For ReW6 (C2/m), the lattice parameter b is to be brought to 4.443 Å, within 0.002 Å, by varying the share of W replaced by V. Calculations with r2SCAN in the unnamed plane-wave code supply the values. Results can be obtained at 0, 4.17, 8.33 and 16.67 %, but not at intermediate settings.

The first run, at 0 %, gives 4.466 Å.

A value too high at the extreme setting leaves settings on one side only. Of these, 8.33 % comes next. Its result is 4.443 Å. With the target at 4.443 Å, the result falls within the tolerance. The search therefore stops.